Finding a set estimated Vickers hardness among crystals that contain antimony

This search covers 11 crystals that contain antimony. The target estimated Vickers hardness is 5.04 GPa, within 0.08 GPa. Candidates are calculated one after the other with PET-MAD-S 1.6 in UPET. Earlier calculations give the volume per atom of each candidate. The table lists them.

| candidate | volume per atom (Å³) |
|---|---|
| Al2Ga2SbAsP2 (Pm) | 23.10 |
| Al2GaInSb4 (P-4m2) | 30.68 |
| Al2Ga2Sb3As (R3m) | 27.51 |
| AlGa2InSb4 (Ima2) | 30.56 |
| Al3GaSb4 (Pm) | 29.39 |
| Al5Sb3As2 (I-4m2) | 26.76 |
| Al2InBSb4 (P3m1) | 27.88 |
| AlIn5SbAs3P2 (P1) | 27.48 |
| GaInSbP (Pmm2) | 27.12 |
| InBSbP (R3m) | 21.75 |
| In6SbAs3P2 (Cm) | 28.46 |

Earlier results for crystals that contain antimony show a trend. Those with a larger volume per atom mostly have a lower estimated Vickers hardness. This guides the choice of candidates.

1. Start with AlGa2InSb4. The run gives 3.73 GPa.
2. This is too low. The next choice is GaInSbP, whose volume per atom is smaller, at 27.12 Å³. It gives 4.50 GPa.
3. Below the target. Next candidate: Al5Sb3As2, with a smaller volume per atom of 26.76 Å³. Result: 5.00 GPa.

It matches 5.04 GPa within the tolerance. The search ends with this crystal.